# The pressure that gives Au2Bi (P6_3/mmc) a chosen density

The search varies the pressure until the density of Au2Bi (P6_3/mmc) matches 15.889 g/cm³ within 0.010 g/cm³, using PBEsol in VASP. Only the settings 0, 0.5, 1 and 1.5 GPa are available for this search.

The search begins at 0 GPa, which yields 15.743 g/cm³.

The current value is too low. It is known that pressure raises the density. This points the search to 0.5 GPa, and the run there gives 15.816 g/cm³.

A straight line through the two latest results meets the target near 1.00 GPa. The closest available setting is 1 GPa, which gives 15.887 g/cm³.

This result is close enough to 15.889 g/cm³, and the search ends after three runs.